Question: which of 9 crystals of space group P3m1 has a Fermi velocity of 1.213 ×10⁵ m/s, within 0.200 ×10⁵ m/s? Method: r2SCAN+rVV10 in VASP, one candidate per run. Before these calculations, each structure had been relaxed with PBE+D3(BJ). Known values of mean atomic mass for the candidates:

```
candidate	mean atomic mass (u)
TaNF	71.32
TaSbF	107.24
NbPBr	67.93
ZrTeSe	99.27
TaAsF	91.62
TaPF	76.97
NbBiBr	127.26
InAuO2	85.95
AlAuO2	63.99
```

Earlier results for crystals of space group P3m1 show that a higher mean atomic mass mostly goes with a higher Fermi velocity. This guides the choice of candidates. The search starts with NbPBr. The result is 3.091 ×10⁵ m/s. This is too high. A crystal with a lower mean atomic mass is next: AlAuO2, with 63.99 u. It gives 1.382 ×10⁵ m/s. The crystal meets the target. No further candidates are needed.